Here is our question. At which biaxial strain in the (010) plane does the mean nearest-neighbour distance of WMoTe3S (Imm2) reach 2.6201 Å, within 0.0007 Å? We answer it with rev-vdW-DF2 calculations in Quantum ESPRESSO 7.5. Keep in mind that only a few settings are available. They are -3, -2, -1 and 0 %.

First we try 0 %. We obtain 2.6296 Å. The current value is too high. Here the physics helps, since stretching a crystal usually moves its atoms apart. The next setting is therefore −1 %. It gives 2.6246 Å. A straight line through the two latest points crosses the target at roughly −1.9 %. So we go to −2 %, the nearest setting. This gives 2.6198 Å. The result is close enough to the target of 2.6201 Å. We can stop the search now.

Every run we made so far appears in the table below. The runs are listed from first to last.

```
strain (%)  mean nearest-neighbour distance (Å)
0                                        2.6296
−1                                       2.6246
−2                                       2.6198
```